Strain along [001] under uniaxial stress needed to reach a target Fermi velocity in NiSi2 (fluorite)

We look for the strain along [001] under uniaxial stress at which the Fermi velocity of NiSi2 (fluorite) equals 6.851 ×10⁵ m/s, allowing a tolerance of 0.009 ×10⁵ m/s. The answer comes from calculations with PBE in VASP. Calculations are available only at the following settings: -2.25, -1.5, -0.75 and 0 %.

A first calculation at 0 % yields 6.908 ×10⁵ m/s.
The search began at one boundary of the settings, where the value proved too high. Moving to the only side left, it tries -1.5 % and finds 6.832 ×10⁵ m/s.
With the target bracketed by the runs at -1.5 % and 0 %, the next setting is -0.75 %, between them. This gives 6.877 ×10⁵ m/s.
Between -1.5 % and -0.75 %, two adjacent settings, the computed value passes 6.851 ×10⁵ m/s, but neither result is within the tolerance. -1.5 % is the closer one, with 6.832 ×10⁵ m/s. Interpolating linearly, the target would be reached at about -1.18 %.